One candidate at a time, PET-MAD-S 1.6 calculations in UPET give the maximum zone-centre phonon frequency without LO shift of 10 crystals of space group P4mm that contain oxygen, with the aim of reaching 595.6 cm⁻¹ within 20.0 cm⁻¹.

Values of the mean nearest-neighbour distance for all candidates come from earlier calculations and are shown here.

| candidate | mean nearest-neighbour distance (Å) |
|---|---|
| TiGeO3 | 1.90 |
| PbZrO3 | 2.14 |
| MoTeO6 | 1.85 |
| ReMoO6 | 1.82 |
| MoSe3O12 | 1.69 |
| SrTiO3 | 2.08 |
| RbNbO3 | 2.08 |
| KNbO3 | 2.09 |
| WMoO6 | 1.80 |
| Ba2ZrTiO6 | 2.14 |

Since earlier results for crystals of space group P4mm that contain oxygen show that those with a larger mean nearest-neighbour distance mostly have a lower maximum zone-centre phonon frequency without LO shift, the mean nearest-neighbour distance of each candidate offered a guide to where its maximum zone-centre phonon frequency without LO shift would lie.

For the first candidate, PbZrO3, the calculated maximum zone-centre phonon frequency without LO shift is 554.0 cm⁻¹. The result lies below the target. The next candidate therefore has a smaller mean nearest-neighbour distance: KNbO3, at 2.09 Å, which gives 603.9 cm⁻¹. This matches the target of 595.6 cm⁻¹, so the search stops with this crystal.